Problem: find the share of Sc replaced by Mg for which the lattice parameter a of ScAg (CsCl type) is 3.42 Å, within 0.01 Å. Method: calculations with PBE, carried out in VASP 6.6.1. Calculations can only be carried out at the following settings: 0, 25, 50, 75 and 100 %.

Starting at 0 %, we obtain 3.44 Å. Next comes 25 %, which gives 3.42 Å. It is chosen because the first run, made at the extreme setting, gave a value that was too high, so only settings on the opposite side are left to try. This is within the tolerance of the target, so the search ends here.